## Choice of the strain along [1-100] under uniaxial stress for a given minimum direct gap of ZrCdO3 (R3c)

Calculations with HSE06@PBE in GPAW 26.7.0 are used to find at which strain along [1-100] under uniaxial stress the minimum direct gap of ZrCdO3 (R3c) comes to 4.109 eV, within 0.008 eV. The crystal structures were relaxed beforehand with PBEsol. Runs are possible only at -3, -1.5, 0, +1.5 and +3 %.

A first calculation at 0 % yields 4.169 eV.

The value is above the target. To find the direction, we run at -3 % and get 4.189 eV.

The step increased the distance to the target. A run at +1.5 %, in the other direction, gives 4.109 eV.

This value is within the tolerance of the target. The search took three runs in total.